Share of In replaced by Al as a means of adjusting the density of In2O3 (R-3c)

The question was at which share of In replaced by Al the density of In2O3 (R-3c) comes to 4.86 g/cm³, within 0.20 g/cm³. We answered it with PBE calculations in Quantum ESPRESSO 7.5. Only the settings 0, 25, 50, 75 and 100 % can be computed.

We started at 50 % and obtained 5.99 g/cm³.

Since one run alone gives no direction and the value was too high, a second run followed at 25 %. It yielded 6.52 g/cm³.

The last step went the wrong way, so the next run was at 75 %, on the other side. It gave 4.97 g/cm³.

This run, at 75 %, gave 4.97 g/cm³ and met the target. In total, the search took three runs.